The task is to find the strain along [001] under uniaxial stress at which the transverse strain of FeNi (P4/mmm) reaches 0.33 %, within 0.06 %. Each run is a SevenNet-0 calculation in SevenNet. The set of permitted settings is limited to -1.6, -0.8, +0.8 and +1.6 %.

The first run, at +1.6 %, gives -0.62 %. The current value is too low. Since a crystal that is stretched in one direction usually shrinks across it, the next run uses +0.8 %, which gives -0.30 %. From the last two runs, a linear estimate places the target at about -0.77 %. At -0.8 %, the nearest setting available, the result is 0.31 %. With this result inside the tolerance, the workflow finishes after three runs.